Looking through crystals that contain tungsten for a target mean nearest-neighbour distance

Which of 12 crystals that contain tungsten has a mean nearest-neighbour distance of 1.91 Å, within 0.03 Å? We calculate the mean nearest-neighbour distance with PET-OMat-S in UPET, one candidate at a time.

The table below lists the mean atomic mass of each candidate, which is already known.

```
candidate  structure  mean atomic mass (u)
Ti2VW2N5        I4mm                    58
Nb3W4Mo         Cmm2                   139
WMo8          I4/mmm                   106
W2Si3Ge         Imma                    87
W2TeO9        P4/mmm                    53
TaW2Mo2C5       P3m1                    80
Hf2WMo2C5       R-3m                    79
PtW2Si5       P4/mmm                    88
ZrHf2W2N5       Imm2                    89
VWC2            Pmm2                    65
GaCuW2O8          P2                    52
AgW             Cmmm                   146
```

The choice of candidate is guided by earlier results for crystals that contain tungsten, in which a higher mean atomic mass mostly came with a larger mean nearest-neighbour distance.

A first calculation for PtW2Si5 gives 2.68 Å.

Since the result is above the target, we look for a lower mean atomic mass. GaCuW2O8, at 52 u, gives 1.92 Å.

This crystal is the one we were looking for, so the search ends after two runs.